Target: a mean nearest-neighbour distance of 2.3039 Å within 0.0020 Å for YSc3InN5 (R3m). Variable: biaxial strain in the (0001) plane. Calculations: PBEsol, VASP 6.6.1. Restriction: the setting is limited to 0, +1.2, +2.4 and +3.6 %.

First run, at 0 %: 2.2763 Å. It is known that stretching a crystal usually moves its atoms apart. With the value too low, the search moves to +2.4 %, which gives 2.3029 Å. The target is 2.3039 Å, and this result is within the tolerance. Total: two runs.